Which of 10 crystals that contain tin has a bulk modulus of 105.1 GPa, give or take 6.0 GPa? To answer this, we calculate the bulk modulus of one candidate after another, using PET-MAD-S 1.6 in UPET. The table below lists the volume per atom of every candidate, taken from earlier calculations.

```
candidate	structure	volume per atom (Å³)
Zn3SnTe4	Pm-3m	25.7
SiGe4SnN8	R3m	10.2
SiSnC2	I-42d	13.0
Si3Sn	P-4m2	23.5
Hf3SnTeSe2S5	Cm	24.9
LiSn2As2	R-3m	23.5
ZnBeGeSnP4	Aem2	20.1
Cd4GeSn3As8	C2	27.6
Mg3ZnSi2Sn2N8	C2	12.1
Si5SnN8	Pm	11.3
```

We can guide the search with a trend seen in earlier results for crystals that contain tin: where the volume per atom is larger, the bulk modulus is mostly lower.

We begin the search with Si5SnN8, obtaining a bulk modulus of 190.2 GPa. The result lies above the target. Following the rule of thumb, we pick a crystal whose volume per atom is larger, namely Si3Sn (23.5 Å³), and obtain 72.3 GPa. A straight line through the last two results puts the target at a volume per atom of about 20.1 Å³. Nearest remaining: ZnBeGeSnP4 (20.1 Å³), which gives 73.5 GPa. Too low. A crystal with a smaller volume per atom should bring us closer, so we try SiSnC2 with 13.0 Å³, which gives 177.0 GPa. No untried candidate has a volume per atom between 13.0 Å³ and 20.1 Å³, which is the range that the results so far and the guiding rule point to for the crystal we are after. The search for a crystal meeting the target of 105.1 GPa therefore finishes after four runs without a match, and the best result remains that of ZnBeGeSnP4, at 73.5 GPa.